**Which strain along [11-20] under uniaxial stress gives the target band gap for HfSeS (P3m1)**

I wanted to find the strain along [11-20] under uniaxial stress at which HfSeS (P3m1) had a band gap of 0.424 eV, to within 0.004 eV, and ran LDA calculations in Elk to find it. I used structures that had been relaxed beforehand with PBE+D3(BJ). The calculations could only be run at -1, 0, +1 and +2 %.

The first run, at 0 %, gave 0.399 eV. Too low, and one point was not enough to know the direction. A second run at +2 % gave 0.423 eV. That was within the tolerance of the target, so the search stopped there.